**Screening crystals that contain mercury for a target minimum direct gap**

To find which of 10 crystals that contain mercury reaches a minimum direct gap of 2.7 eV (within 0.1 eV), candidates were run one by one with PBE0@PBE in GPAW 26.7.0. Structures used here had been relaxed beforehand with PBEsol.

The mean atomic mass of every candidate is already known and is listed below.

```
candidate   structure  mean atomic mass (u)
Mg5HgTe5S          Cm                  82.7
HgPb5Te5S          Cm                 158.9
K4HgP2           R-3m                  59.8
Zn2HgS3         I-4m2                  71.3
K2Hg3Si2S8         C2                  66.2
ZnCd2HgTe4      P-4m2                 125.1
K2Hg3Pb2S8         C2                  90.1
GaInHgSe4        Aem2                 100.1
K2HgO2         I4/mmm                  62.2
ZnHg2Te3           C2                 141.6
```

For crystals that contain mercury, earlier results link a higher mean atomic mass to a smaller minimum direct gap in most cases. The choice of candidates follows that trend. K2Hg3Si2S8 was calculated first and gives 3.9 eV. Next, GaInHgSe4, picked for its higher mean atomic mass of 100.1 u because the last value was too high. It returns 1.8 eV. A straight line through the last two results puts the target at a mean atomic mass of about 85.6 u. Of the remaining candidates, Mg5HgTe5S comes nearest (82.7 u), and it gives 3.0 eV. Drawing a straight line through the last two points places the target near a mean atomic mass of 87.0 u. K2Hg3Pb2S8 (90.1 u) is nearest among those left and gives 2.8 eV. That matches the target of 2.7 eV, and the search ends after four runs.